## Searching crystals that contain sulfur for a given minimum optical phonon frequency

Let's find a crystal among 10 crystals that contain sulfur whose minimum optical phonon frequency is 46.1 cm⁻¹, within 4.0 cm⁻¹. We run VASP with r2SCAN on one candidate at a time.

Earlier calculations give us the bulk modulus of every candidate, as listed here:

\begin{tabular}{lr}
\hline
candidate & bulk modulus (GPa) \\
\hline
Ga2Cu2TeS3 (C2) & 74.63 \\
HgPb2TeS2 (P3m1) & 27.31 \\
AgSbS2 (R3m) & 62.08 \\
PtS (P4\_2/mmc) & 144.86 \\
Hg4Te3S (Pmm2) & 42.84 \\
HfS2 (Fd-3m) & 49.41 \\
MgHg2Te2S (P3m1) & 43.14 \\
CdHg2Te2S (P3m1) & 43.71 \\
Mg2SeS (P-4m2) & 55.43 \\
Cd6TeS5 (P31m) & 56.63 \\
\hline
\end{tabular}

To choose the next candidate, we lean on earlier results for crystals that contain sulfur, which show that those with a higher bulk modulus mostly have a higher minimum optical phonon frequency. We start with CdHg2Te2S, and its minimum optical phonon frequency comes out as 15.0 cm⁻¹. As the result falls short of the target, Ga2Cu2TeS3, with a higher bulk modulus of 74.63 GPa, is calculated next and gives 73.7 cm⁻¹. The linear estimate from the last two results is a bulk modulus of about 60.09 GPa. We take AgSbS2 (62.08 GPa), the closest one left, and get 19.1 cm⁻¹. One thing to write down before we move on: this search finished without a hit. The rule we searched by and the numbers so far both point to a bulk modulus between 62.08 GPa and 74.63 GPa, yet none of the candidates left untried has one in that range. Of everything we ran, AgSbS2 came closest, at 19.1 cm⁻¹.